Out of 13 crystals of space group R-3m, we wanted the one whose mean nearest-neighbour distance is 2.4851 Å, give or take 0.0200 Å. Each candidate was calculated in turn with PBEsol, using VASP.

For each candidate, the mean atomic mass is already known, as listed below.

```
candidate   mean atomic mass (u)
Ta2Al3Pt                  106.32
Zr2Hf3                    143.58
Lu2BiAs                   158.46
Ta2W4Mo                   170.46
Mn2GaCo4Ge                 61.00
CuSbTe2                   110.13
YAgS2                      65.22
AlRh                       64.95
FePdSi4                    45.77
MgSe2                      60.75
LuTlS2                    110.87
Zr2TiNb2N5                 48.62
Ru6SiGe                    88.39
```

For crystals of space group R-3m, earlier results suggest a trend: the mean atomic mass and the mean nearest-neighbour distance tend to rise together, so those with a higher mean atomic mass mostly have a larger mean nearest-neighbour distance. This guides which one to pick.

The first candidate is Zr2Hf3, and its mean nearest-neighbour distance comes out at 2.9740 Å.

This is more than the target, which points toward a lower mean atomic mass. MgSe2, with 60.75 u, gives 2.4984 Å.

That is close enough to 2.4851 Å, so the search stops with this crystal.